## Matching a desired volume per atom within crystals that contain hafnium

A volume per atom of 16.799 Å³, within 0.200 Å³, was sought among 10 crystals that contain hafnium by calculating one candidate at a time with PBEsol in the unnamed code.

Each candidate's mean atomic mass, known beforehand, is shown below.

```
candidate     structure  mean atomic mass (u)
Zr2HfSnSe2O6       Fmm2                  61.1
HfRe2          P6_3/mmc                 183.6
Hf2Ti4C3N3           Cm                  52.2
HfSiO4           Pmn2_1                  45.1
Hf2CN             P-3m1                  95.7
MgHf2ZnO6            R3                  54.3
Ba2CaHf3O9        P-3m1                  66.3
HfCrN2            P-6m2                  64.6
HfVMoC2             R3m                  69.9
SrHfFe2O6          Imm2                  47.4
```

For crystals that contain hafnium, earlier results indicate that the volume per atom is mostly larger where the mean atomic mass is higher. This was taken into account when the candidates were chosen.

The calculation for HfCrN2, taken first, gave 9.915 Å³.

A crystal with a higher mean atomic mass was needed after this low value, and HfRe2, at 183.6 u, was calculated, giving 16.860 Å³.

This crystal was therefore identified as the one sought, after two runs.